The work function of films that contain niobium and the choice of a suitable crystal

Using r2SCAN in VASP 6.6.1, the work function is calculated for one candidate after another, in order to find which of 12 films that contain niobium reaches 3.714 eV within 0.040 eV. Earlier calculations provide the mean nearest-neighbour distance for every candidate, as shown below.

```
candidate      crystal structure    film  mean nearest-neighbour distance (Å)
ZrNbC2(11-20)               R-3m   4.8 Å                                2.196
NbW(010)                    Cmmm   6.8 Å                                2.747
NbMo(110)              CsCl type   9.0 Å                                2.724
NbAl3(100)                I4/mmm   5.7 Å                                2.698
Ta3NbC4(010)                C2/m   4.7 Å                                2.171
TiNbGe4(110)                F222   8.6 Å                                2.589
NbMo2(10-10)               P-3m1   7.7 Å                                2.579
NbAl6W(010)                 C2/m   5.8 Å                                2.642
NbMo3(0001)                 R-3m   5.5 Å                                2.547
Ta2NbIr(110)             Heusler   9.0 Å                                2.707
NbWMo(010)                  Fmm2  11.3 Å                                2.721
NbAlRu2(110)              P4/mmm   6.5 Å                                2.598
```

Since earlier results for films that contain niobium show that a larger mean nearest-neighbour distance mostly accompanies a larger work function, this relation serves as a guide in choosing among the candidates. For NbAl6W(010), the first candidate, the calculation gives 4.369 eV. To lower the result, the search moves to a smaller mean nearest-neighbour distance: ZrNbC2(11-20), with 2.196 Å, gives 3.665 eV. The result lies below the target. The next choice is therefore NbMo2(10-10), whose mean nearest-neighbour distance of 2.579 Å is larger. Its result is 4.006 eV. Since the value is too high, a candidate with a smaller mean nearest-neighbour distance is chosen, namely NbMo3(0001) (2.547 Å). The calculation gives 3.812 eV. The search therefore ends without a match. On the evidence of the results so far and the rule that guided the search, the wanted crystal should have a mean nearest-neighbour distance between 2.196 Å and 2.547 Å, yet none of the untried candidates falls within that interval. The closest value obtained was that of ZrNbC2(11-20), at 3.665 eV.